The question is at which pressure the maximum zone-centre phonon frequency without LO shift of CdPbAs2 (P-4m2) reaches 212.06 cm⁻¹, within 2.00 cm⁻¹. Calculations with PBE in VASP answer it. Runs are available only at 0, 2, 4 and 8 GPa.

The first setting is 0 GPa. It gives 184.01 cm⁻¹. The starting setting was the most extreme one available. Its value fell short of the target. Settings on the far side do not exist, so the search moved the other way. With 2 GPa, the value is 198.46 cm⁻¹.

A straight line through the last two runs reaches the target at about 3.9 GPa. The nearest available setting is 4 GPa. It gives 211.16 cm⁻¹. This is within the tolerance of the target, so the search stops.